The biaxial strain in the (0001) plane is varied for HfAl2CdO6 (P-3m1). The aim is a volume per atom of 11.43 Å³, with a tolerance of 0.03 Å³. GPAW 26.7.0 computes each run with PBE. We can run the calculation at -1.5, 0, +1.5 and +3 %, and at no other setting.

A run at 0 % comes first. It returns 11.57 Å³.

The value so far is too high. We know that stretching a crystal usually gives it more volume. The next setting is therefore -1.5 %. It gives 11.41 Å³.

The target of 11.43 Å³ is met within the tolerance. The search stops here.

For exactly 11.43 Å³, interpolation gives a setting of about -1.31 %.